Our task is to locate the biaxial strain in its plane that brings the minimum direct gap of WSe2 (single layer) to 1.438 eV, within 0.020 eV, by means of PBE calculations in FLEUR. The crystal structures used here had previously been relaxed with PBEsol. Only the settings 0, +1, +2 and +4 % may be used for runs. Intermediate values are not accessible.

The first run, at 0 %, gives 1.696 eV. The first run was made at the extreme setting, and the value obtained is too high. Only settings on one side remain, so +1 % is taken next. It gives 1.565 eV.

Drawing a straight line through the two most recent points, we expect the target at roughly +2.0 %. The closest setting we can use is +2 %. It gives 1.445 eV. This agrees with the target within the tolerance, and the search concludes.